## Share of Cu replaced by Ag as a control on the volume per atom of CuPSe (Pnma)

Using PET-OMat-S in UPET, we searched for the share of Cu replaced by Ag giving a volume per atom of 19.8 Å³ for CuPSe (Pnma), to within 0.2 Å³. Only the settings 0, 25, 50, 75 and 100 % were accessible to the calculations.

The search began at 50 %, with a result of 21.6 Å³. As the value was too high and the direction unclear, we made a second run at 0 %. The result was 19.8 Å³. The value was within the tolerance, which ended the search.